Using SevenNet-0 in SevenNet, candidates from 12 crystals that contain hafnium are calculated one after another to find a formation energy of -1.0619 eV/atom, within 0.1000 eV/atom.

Known in advance, the mean atomic mass of the candidates is shown below.

| candidate | mean atomic mass (u) |
|---|---|
| SrHf2SnO6 (P4/mmm) | 66 |
| Zr2HfNi3Sn3 (Imm2) | 99 |
| ZrHf3Pb4O12 (I4mm) | 82 |
| HfGeO4 (I4_1/a) | 53 |
| Mg2HfGeO6 (R3) | 40 |
| HfSn3O8 (P-4m2) | 55 |
| ZrHf2SnO8 (Pmmm) | 58 |
| YZr3HfAlN2 (P3m1) | 75 |
| HfTaC2 (P-3m1) | 96 |
| ScHfGa4 (Pmmm) | 84 |
| HfTi3CN3 (P4mm) | 47 |
| ZrHfCr2W2 (Imm2) | 124 |

Among crystals that contain hafnium, a higher mean atomic mass has mostly gone with a higher formation energy in earlier results. The choice of candidates follows this trend. A first calculation, for ScHfGa4, yields a formation energy of -0.4656 eV/atom. This is too high, so a crystal with a lower mean atomic mass is next: YZr3HfAlN2, with 75 u. It gives -1.0304 eV/atom. With this result, the crystal sought has been found.